### Biaxial strain in the (0001) plane required for a given mean nearest-neighbour distance in TaW3Se8 (P-6m2)

The biaxial strain in the (0001) plane at which TaW3Se8 (P-6m2) attains a mean nearest-neighbour distance of 2.558 Å, within 0.001 Å, is sought through calculations with rev-vdW-DF2 in VASP 6.6.1. Results are available solely for -1.6, -0.8, 0, +0.8 and +1.6 %.

At +0.8 % the result is 2.566 Å. With the current value too high, the search moves to 0 %, because stretching a crystal usually moves its atoms apart. This setting gives 2.561 Å. A linear estimate places the target at about -0.48 %. The run at the nearest setting, -0.8 %, yields 2.556 Å. Between the neighbouring settings -0.8 % and 0 %, the result passes 2.558 Å, but neither setting comes within the tolerance. -0.8 % comes closest, with 2.556 Å. A linear estimate puts the target at about -0.48 %.